For GaInAs2 (R3m), we seek the biaxial strain in the (0001) plane that brings the volume per atom to 25.5 Å³, allowing a deviation of 0.1 Å³. The values come from VASP calculations with PBEsol. Calculations are available at 0, +1.5, +3 and +4.5 % and at no other settings.

Starting at +4.5 % gives a value of 27.2 Å³. So far the result is too high. It is known that stretching a crystal usually gives it more volume, and this points the search toward +3 %. The value there is 26.6 Å³.

A linear estimate from the last two results puts the target near +0.2 %. The closest setting that can be used is 0 %, where the result is 25.5 Å³. That is close enough to the target of 25.5 Å³, so no further run is needed.